The goal is a refractive index of 2.16, within 0.03. The candidates are 11 crystals that contain oxygen. We calculate them one after the other with PBEsol, using VASP. The table below shows the minimum direct gap for each candidate. These values come from earlier calculations.

```
candidate            minimum direct gap (eV)
KSrGeO3F (P-6m2)                        2.73
LuAgO2 (R-3m)                           2.97
Nb2MoO8 (Cmm2)                          1.71
LaLuAl2O6 (Imm2)                        4.36
TaNbIn2O8 (P2)                          3.54
NaLaTi2O6 (I-42m)                       2.08
YAuO2 (R-3m)                            2.56
HfSi2GeO8 (Pmmm)                        1.75
BaLi2Ta2O7 (I4/mmm)                     2.48
Li2SiO3 (Cmc2_1)                        5.46
BaSrTi2O6 (I4mm)                        1.79
```

Among crystals that contain oxygen, the refractive index is mostly lower where the minimum direct gap is larger. This is known from earlier results. We choose candidates with it in mind.

The search begins with YAuO2, which gives 2.39. Too high. We move to a larger minimum direct gap and choose TaNbIn2O8, whose minimum direct gap is 3.54 eV. The result is 2.26. From the last two points, a straight line suggests a minimum direct gap near 4.29 eV. We take LaLuAl2O6, which has 4.36 eV. The result is 2.11. Result of the search: none. The wanted crystal should have a minimum direct gap above 3.54 eV and below 4.36 eV. This follows from the search rule and the results so far. But no candidate we have not yet tried is in that range. The closest we got was 2.11, for LaLuAl2O6.